The density of states near the Fermi level across crystals of space group R-3m that contain ruthenium and the search for a target value

We have 13 crystals of space group R-3m that contain ruthenium. We want one with a density of states near the Fermi level of 0.881 states/eV per atom, give or take 0.040 states/eV per atom. Each candidate is calculated in turn with PBEsol in GPAW. Previous calculations already give one property for each candidate. That property is the mean nearest-neighbour distance. The table shows it.

```
candidate   mean nearest-neighbour distance (Å)
Al4NiPtRu2                               2.5172
AlRu                                     2.5666
IrRuSi4                                  2.4566
TaRu                                     2.7259
CoRuSi4                                  2.3099
NiRuGe4                                  2.4676
TiRuSi4                                  2.4677
AgRu                                     2.7114
IrRu                                     2.6795
ZrMn2Ru4Mo                               2.6000
Al4CoNiRu2                               2.5087
Y2NiRu3                                  2.7428
Al4NiIrRu2                               2.5218
```

Earlier results for crystals of space group R-3m that contain ruthenium show a trend. Those with a larger mean nearest-neighbour distance mostly have a higher density of states near the Fermi level. We use this to guide the choice.

The first candidate is ZrMn2Ru4Mo. Its density of states near the Fermi level comes out as 0.727 states/eV per atom.

The last result is too low. So the next candidate has a larger mean nearest-neighbour distance: IrRu, at 2.6795 Å. It gives 0.887 states/eV per atom.

This crystal is the one sought. The search took two runs.